The aim was to find the biaxial strain in the (100) plane that brings the mean nearest-neighbour distance of Si3GeO8 (C2/m) to 1.7711 Å, within 0.0010 Å. The calculations used SevenNet-l3i5 in SevenNet 0.13.0. Calculations are available only at -1.5, -0.75, 0, +0.75 and +1.5 %.

The starting point was 0 %, which gave 1.7853 Å.

So far the result is too high. It is known that stretching a crystal usually moves its atoms apart. The search therefore moves to −1.5 %. There the value is 1.7709 Å.

This meets the tolerance. In total, the search required two runs.